Finding the pressure that gives Pb (fcc) a chosen Debye temperature

We want the Debye temperature of Pb (fcc) to come to 116 K, give or take 1 K, by changing the pressure. Each run is a calculation with PBEsol in VASP. Only the following settings are available for runs: 0, 1, 2 and 4 GPa.

The run at 0 GPa comes first and gives 112 K.

An initial calculation at the limit of the range gave a value below the target. Only settings in one direction are therefore left, and 2 GPa follows with 119 K.

A straight line through the last two runs reaches the target at about 1.1 GPa. The nearest available setting is 1 GPa, which gives 116 K.

Since this is within the tolerance, the search is finished after three runs.